# Locating the biaxial strain in the (100) plane at which Pb6SeS5 (C2/m) attains a given volume per atom

For Pb6SeS5 (C2/m), the question is which biaxial strain in the (100) plane brings the volume per atom to 26.834 Å³, within 0.100 Å³. This is answered by calculations with PBEsol in VASP. Runs are limited to -3, -1.5, 0, +1.5 and +3 %, and no intermediate settings are available.

We begin at +3 %, which gives 27.140 Å³. So far the value is too high. It is known that stretching a crystal usually gives it more volume. The search therefore moves to 0 %, which gives 26.161 Å³. Drawing a straight line through the two most recent points gives about +2.1 % for the target. The closest setting we can use is +1.5 %, and it yields 26.647 Å³. The settings +1.5 % and +3 % are neighbours, and their results bracket the target of 26.834 Å³. Neither result is within the tolerance, so no setting satisfies the search. The best available is +1.5 %, which gives 26.647 Å³, while a linear estimate places the target at about +2.1 %.